In search of the right pressure: the mean nearest-neighbour distance of IrSn2 (fluorite)

Calculations with SCAN, performed in VASP, are used to locate the pressure at which IrSn2 (fluorite) has a mean nearest-neighbour distance of 2.7208 Å, within 0.0010 Å. Calculations are available only at the following settings: 0, 1, 2 and 4 GPa.

At 0 GPa, the starting point, the calculation returns 2.7269 Å.

It is well established that pressure usually brings the atoms closer together. As the current result was too high, the setting 1 GPa was the sensible next choice, and it returned 2.7206 Å. That is close enough to the target of 2.7208 Å, so the search stops after two runs.